The question is at which biaxial strain in the (010) plane the volume per atom of Ag2Te (P2_1/c) reaches 23.807 Å³, to within 0.020 Å³. We answer it by calculation with PET-OMat-S in UPET. It is worth stating the constraint explicitly: the only settings available for runs are -0.8, 0, +0.8 and +1.6 %.

We begin at 0 % and obtain 23.502 Å³. The value so far is too low. Since stretching a crystal usually gives it more volume, the next setting should lie on the side this indicates, and so we take +0.8 %, which gives 23.654 Å³. A linear estimate from the last two runs puts the target at roughly +1.61 %. The nearest setting is +1.6 %, which gives 23.802 Å³. This result is within the tolerance, so the search is finished.

The following table gathers the runs from the preceding steps, kept in their original order.

| strain (%) | volume per atom (Å³) |
|---|---|
| 0 | 23.502 |
| 0.8 | 23.654 |
| 1.6 | 23.802 |